## Which of the crystals of four elements has the minimum direct gap I am after

Question for this entry: which of the 13 crystals of four elements reaches a minimum direct gap of 1.0 eV (within 0.1 eV)? Each candidate gets its own PBE calculation in GPAW 26.7.0.

Earlier calculations give the following volumes per atom for the candidates:

| candidate | structure | volume per atom (Å³) |
|---|---|---|
| MgZnCdSe3 | P3m1 | 26.61 |
| CdGePN | P3m1 | 18.70 |
| ScTaPb2O6 | Fm-3m | 13.76 |
| CaHgPbSe3 | P-6 | 36.47 |
| TaInSi2O8 | I-4m2 | 10.96 |
| Ba2ZnTeO6 | Fm-3m | 13.96 |
| Sr3ZrSn2O9 | Cmmm | 14.01 |
| Ba2NaLiP2 | P-62m | 27.54 |
| SrAl2SnO6 | Imm2 | 10.85 |
| Zn4SiGeO8 | P3m1 | 11.42 |
| GeSnSb4Se8 | Cm | 29.13 |
| RbTlSn2I6 | P4/mmm | 48.90 |
| Y3BePS4 | P-43m | 22.50 |

For crystals of four elements, earlier results suggest that when the volume per atom is larger, the minimum direct gap is mostly smaller. That guides my next pick.

1. First run: TaInSi2O8, with a minimum direct gap of 3.9 eV.
2. Too high. I moved to CaHgPbSe3, whose volume per atom is larger (36.47 Å³), and got 0.7 eV.
3. Below target. Next candidate: GeSnSb4Se8, volume per atom 29.13 Å³, which is smaller. It gives 0.3 eV.
4. With GeSnSb4Se8 the result got further from the target, so the volume per atom alone does not decide it. To bring the value up I chose Y3BePS4, whose volume per atom of 22.50 Å³ is smaller. Its result is 1.7 eV.
5. Linear estimate: volume per atom about 25.81 Å³. Nearest remaining: MgZnCdSe3, 26.61 Å³. Result: 1.0 eV.

This is within tolerance, so the search ends here after five runs.